Target minimum direct gap: candidates from crystals that contain indium

Aim: find among 9 crystals that contain indium one whose minimum direct gap is 0.97 eV, within 0.02 eV. Candidates are run one by one with r2SCAN+D3(BJ) in GPAW. The mean atomic mass of every candidate is already known and is listed below.

```
candidate  structure  mean atomic mass (u)
InAs        wurtzite                  94.9
In2TeSe       Pmn2_1                 109.1
In4Te2SeS         Cm                 103.2
In4Se3S         C2/m                  91.0
In4Se3S           Pm                  91.0
GaIn3Te4          Pm                 115.6
Ga3InSe4          Cm                  80.0
LaInTe3         P3m1                 127.3
GaInTe2       P6_3mc                 109.9
```

As a guide: in earlier results for crystals that contain indium, a higher mean atomic mass usually came with a smaller minimum direct gap.

The first candidate is GaInTe2, and its minimum direct gap comes out as 0.70 eV.

Too low. Moving to a lower mean atomic mass, we try InAs (94.9 u), which gives 0.23 eV.

The rule of thumb fails for InAs, whose result is further off than before. So more than mean atomic mass is at work here. Carrying on. As the result is below the target, the next candidate should have a lower mean atomic mass. Ga3InSe4, at 80.0 u, comes out at 1.17 eV.

That is too high, so a crystal with a higher mean atomic mass is next: In4Se3S (C2/m), whose mean atomic mass is 91.0 u. It gives 0.96 eV.

This is the crystal we were looking for, so the search stops here.